**Search among crystals that contain arsenic for a target band gap**

Sought: a crystal among 12 crystals that contain arsenic whose band gap is 0.95 eV, within 0.07 eV. The band gap is obtained with rSCAN in GPAW, for one candidate at a time. All calculations were performed on structures previously relaxed with r2SCAN. Known values of the mean atomic mass for the candidates are given in the following table.

```
candidate           mean atomic mass (u)
GaIn2SbAs2 (I-4m2)                 95.16
GaInAs2 (P-4m2)                    83.60
GaAl3As4 (P-43m)                   56.29
BaSn2AsP (P4mm)                    96.13
Al6GaAs6P (Cm)                     50.87
GaIn2AsP2 (P3m1)                   72.71
Sc2AsPO8 (I-4m2)                   26.98
Tl3AsSe3 (R3m)                    132.14
In2BiAs (P-4m2)                   128.39
RuAs (Pnma)                        88.00
GaBAsN (Pmn2_1)                    42.37
GaAs (wurtzite)                    72.32
```

Among crystals that contain arsenic, a higher mean atomic mass has mostly been found together with a smaller band gap in earlier results, and the selection was guided accordingly. For the first candidate, Al6GaAs6P, a value of 1.76 eV is found. Since the value is too high, a candidate with a higher mean atomic mass is chosen. GaAs (72.32 u) gives 0.98 eV. The target 0.95 eV is thereby met, so this crystal was taken as the one looked for.